Share of In replaced by Al as a means of setting the mean nearest-neighbour distance of In (I4/mmm)

For In (I4/mmm), we seek the share of In replaced by Al that brings the mean nearest-neighbour distance to 2.7937 Å, allowing a deviation of 0.0200 Å. The values come from VASP 6.6.1 calculations with r2SCAN. Calculations are available at 0, 25, 50, 75 and 100 % and at no other settings.

We begin at 0 %, where the calculation yields 3.2805 Å.

Too high a value from the first run, made at the end of the available range, leaves only one direction open. The next run therefore uses 50 % and gives 3.0350 Å.

A straight line through the last two runs reaches the target at about 99 %. The nearest available setting is 100 %, which gives 2.8066 Å.

That is close enough to the target of 2.7937 Å, so no further run is needed.